This memo describes a search for the biaxial strain in the (0001) plane at which MoTe2 (P6_3/mmc) has a minimum direct gap of 1.510 eV, within 0.009 eV. Each run is a calculation with HSE06 in PySCF. All calculations used structures that had been relaxed beforehand with rev-vdW-DF2. The available settings are limited to -0.75, 0, +0.75 and +1.5 %, and no runs are possible between or beyond them.

Starting at 0 %, the calculation gives 1.448 eV.
This is too low, and one run alone does not show which way to go, so a second run is made at -0.75 %. It gives 1.513 eV.
This is within the tolerance, so the search ends here after two runs.
By interpolation between the runs, the setting for exactly 1.510 eV is about -0.715 %.